This search uses HSE06@PBE in GPAW to calculate the minimum direct gap of 8 crystals that contain aluminium, one at a time, until one comes to 1.97 eV within 0.06 eV. The structures used here had been relaxed beforehand with a different method, r2SCAN. The mean atomic mass of each candidate is already known and is listed below.

```
candidate    structure  mean atomic mass (u)
Al3InS6             Cm                    39
YAl2N3          P2_1/m                    31
Al2In3As3P2         Cm                    69
AlGaIn2S5O          Cm                    50
AlIn3N4             Pm                    53
Al4As2PN            Cm                    38
ZnAl2S4            I-4                    35
Al5InN6           P3m1                    28
```

Among crystals that contain aluminium, a higher mean atomic mass has mostly gone with a smaller minimum direct gap in earlier results. That is used here to pick candidates. Candidate one is Al3InS6, and it gives 2.42 eV. The result is above the target. Moving to a higher mean atomic mass, we try AlIn3N4 (53 u), which gives 1.34 eV. By a straight line through the two latest points, the target corresponds to a mean atomic mass of about 45 u. We pick AlGaIn2S5O, at 50 u, and get 1.51 eV. Result: no crystal found. The expected mean atomic mass is somewhere between 39 u and 50 u, going by the data so far and the rule used to pick candidates. No untried candidate lies in that interval. For reference, the closest value came from Al3InS6: 2.42 eV.